**Matching a required band gap within a set of crystals that contain nitrogen**

We now seek, among 9 crystals that contain nitrogen, a crystal with a band gap of 3.15 eV, allowing 0.09 eV. The band gap is obtained with PBE in GPAW 26.7.0 for one candidate after another. Before these calculations were made, the structures were relaxed with PBEsol, a different method.

The following table lists the known mean atomic mass of every candidate.

| candidate | structure | mean atomic mass (u) |
|---|---|---|
| MgHgNF | P3m1 | 64 |
| Nb7CrN8 | P-3m1 | 51 |
| ScAlGaN3 | I4mm | 31 |
| Mg2SiSnN4 | I-4 | 31 |
| Y3Ga2InN6 | Cm | 50 |
| ScAl2GaN4 | Cm | 28 |
| HfTiV2C2N2 | P4/mmm | 48 |
| Cu4NCl | P-43m | 51 |
| Zr2NO | R-3m | 53 |

For crystals that contain nitrogen, previous results indicate that the mean atomic mass and the band gap tend to move in opposite directions, those with a higher mean atomic mass mostly having a smaller band gap. We use this to pick candidates.

1. The search starts with Cu4NCl. Its band gap is 0.95 eV.
2. This is too low, so the next candidate should have a lower mean atomic mass: ScAl2GaN4, with a mean atomic mass of 28 u. It gives 3.11 eV.

With this, the crystal that matches the target of 3.15 eV has been found.